Question: at which share of Ge replaced by Sn does the lattice parameter c of Si5Ge3 (Amm2) reach 11.63 Å, within 0.06 Å? We answer this with r2SCAN calculations in VASP. Runs are only possible at 0, 33.3, 66.7 and 100 %.

At 33.3 %, the first calculation gives 11.28 Å.

This is too low. One run does not show which way to go, so we try 0 % next. It gives 11.02 Å.

A straight line through the last two runs reaches the target at about 78 %. The nearest available setting is 66.7 %, which gives 11.52 Å.

The last step went the right way but not far enough. The next run is further on, at 100 %. It gives 11.80 Å.

The search ends without a match. The target, 11.63 Å, falls between the results for the neighbouring settings 66.7 % and 100 %. Both miss it by more than the tolerance. 66.7 % comes closest, at 11.52 Å. Interpolating linearly gives about 80 %.

This table gathers all runs described so far. Each row is one run, in order.

```json
[
  {"share replaced (%)": 33.3, "c (Å)": 11.28},
  {"share replaced (%)": 0, "c (Å)": 11.02},
  {"share replaced (%)": 66.7, "c (Å)": 11.52},
  {"share replaced (%)": 100, "c (Å)": 11.80}
]
```